Screening crystals of 5 elements for a target minimum direct gap

We have 10 crystals of 5 elements and want one with a minimum direct gap of 4.30 eV, allowing 0.09 eV. Calculations with r2SCAN in GPAW 26.7.0 are made for one candidate at a time. We did not relax the structures with the same method: that step had already been done with PBE. For every candidate the mean atomic mass is known beforehand, and we list it below.

```
candidate     structure  mean atomic mass (u)
SrLaZnSbO6        F-43m                  51.0
BaSrZrSnO6          I-4                  53.1
CsRbHf2Cu2N4      I-42m                  75.8
KLiTaNbO6            C2                  41.6
NaTeH6O6F            R3                  18.1
ScAlGaInO6           R3                  35.2
BaSrSnPbO6         P3m1                  64.7
ScAlInBiO6           R3                  49.2
LiTaNbAgO6           C2                  48.5
SrLaTaZnO6        F-43m                  56.9
```

Among crystals of 5 elements, a higher mean atomic mass has mostly gone together with a smaller minimum direct gap in earlier results, and this guides our choice. Our first candidate, ScAlInBiO6, has a minimum direct gap of 3.57 eV. Too low, then, and so the next candidate should have a lower mean atomic mass. We take KLiTaNbO6 (41.6 u) and find 4.26 eV. This is the crystal we were looking for, and the search ends here after two runs.